We searched 9 crystals of space group P-4m2 for a crystal whose minimum direct gap equals 2.299 eV to within 0.030 eV, calculating one candidate at a time with HSE06 in VASP 6.6.1. All crystal structures had been relaxed with r2SCAN before these calculations. The following table gives the mean atomic mass of each candidate, which was available beforehand.

| candidate | mean atomic mass (u) |
|---|---|
| Al3AuAs2Se2 | 73 |
| Al2CS | 25 |
| Al5GaSb6 | 78 |
| Ga3AsP2 | 58 |
| HfGeO4 | 53 |
| Al3AsP2 | 36 |
| Al3CuP2Se2 | 46 |
| In3AsP2 | 80 |
| AlInAs2 | 73 |

Earlier results for crystals of space group P-4m2 showed that those with a higher mean atomic mass mostly had a smaller minimum direct gap. This guided the choice of candidates.

For Al3CuP2Se2, the first crystal calculated, the result was 1.944 eV. The result was too low, so a crystal with a lower mean atomic mass was chosen next: Al3AsP2, with a mean atomic mass of 36 u. It gave 2.181 eV. According to a linear estimate, the target corresponded to a mean atomic mass of about 31 u. The next candidate was Al2CS (25 u), which gave 2.305 eV. This matched the target of 2.299 eV within the tolerance, so this crystal was the one being looked for.